We set out to find which of 10 films that contain thorium has a surface energy of 1.218 J/m², within 0.020 J/m², calculating the surface energy with PET-OMat-S in UPET 0.3.1 for one candidate at a time.

For each of the candidates, the mean nearest-neighbour distance is available from previous calculations, as shown below.

| candidate | crystal structure | film | mean nearest-neighbour distance (Å) |
|---|---|---|---|
| ThAu2Si2(100) | I4/mmm | 8.6 Å | 2.6101 |
| ThB12(001) | Fm-3m | 3.8 Å | 1.7502 |
| ThBi2(100) | P4/nmm | 9.0 Å | 3.2186 |
| ThInNi(10-10) | P-62m | 6.3 Å | 2.7780 |
| ThSbTe(100) | P4/nmm | 6.6 Å | 3.1666 |
| Th3Na(111) | Cu3Au type | 14.3 Å | 3.4616 |
| ThCd2(10-11) | P6/mmm | 10.6 Å | 3.0597 |
| ThHg2(11-20) | P6_3/mmc | 9.7 Å | 3.0314 |
| ThSiO4(110) | I4_1/amd | 12.6 Å | 1.7706 |
| ThNi(100) | Pnma | 20.8 Å | 2.7522 |

Since earlier work on films that contain thorium found that a larger mean nearest-neighbour distance usually accompanies a lower surface energy, the candidates were chosen with this in mind.

A first calculation, for ThB12(001), yielded a surface energy of 2.887 J/m². That was higher than wanted, so the search continued with ThBi2(100), which has a larger mean nearest-neighbour distance at 3.2186 Å. Its result was 0.770 J/m². A linear estimate from the latest two points places the target at a mean nearest-neighbour distance of about 2.9079 Å, and ThHg2(11-20), whose mean nearest-neighbour distance of 3.0314 Å is closest among those left, gave 0.927 J/m². From a linear estimate based on the last two results we expected the target near a mean nearest-neighbour distance of 2.6844 Å, so we took ThNi(100), the closest remaining candidate at 2.7522 Å, and obtained 1.386 J/m². Following a straight line through the previous two results, we looked for a mean nearest-neighbour distance near 2.8544 Å. The best match left was ThInNi(10-10), with 2.7780 Å, and it gave 1.244 J/m². After five runs, the search closes without finding the crystal it was looking for. The rule behind the search, applied to the results so far, calls for a mean nearest-neighbour distance between 2.7780 Å and 3.0314 Å, but no candidate that remains untried lies within those bounds. Of the crystals computed, ThInNi(10-10) came closest, with 1.244 J/m².